Crystals of space group Pmmm screened for a target maximum atomic spin moment

There are 11 crystals of space group Pmmm to choose from. The aim is a maximum atomic spin moment of 3.1 μB, within 0.1 μB. Candidates are calculated one after the other with PBEsol in VASP 6.6.1. The mean nearest-neighbour distance of each candidate is known from earlier calculations. The values are listed below.

```
candidate  mean nearest-neighbour distance (Å)
FePt2Mo                                   2.65
HfV2WO8                                   1.96
Co2NiPd                                   2.41
MnZnTe2                                   2.82
CaMnO2                                    2.25
MnHgTe2                                   2.93
MnFePt2                                   2.65
MnCdTe2                                   2.92
Zn4Fe4CO                                  2.10
CoNiCu2                                   2.45
MnCoPt2                                   2.64
```

Earlier results suggest a rule that holds for crystals of space group Pmmm. Where the mean nearest-neighbour distance is larger, the maximum atomic spin moment is mostly larger as well. We follow this rule in choosing candidates. A first calculation, for MnHgTe2, gives a maximum atomic spin moment of 4.1 μB. Too high. We move to a smaller mean nearest-neighbour distance and select MnCoPt2, with 2.64 Å. There the value is 3.3 μB. The result lies above the target. We therefore turn to a crystal with a smaller mean nearest-neighbour distance: CoNiCu2, at 2.45 Å. Its value is 1.6 μB. This search closes without a result after three runs. Its guiding rule and the values found so far point to a mean nearest-neighbour distance above 2.45 Å and below 2.64 Å. No candidate left untried lies in that window. The best approach was 3.3 μB, for MnCoPt2.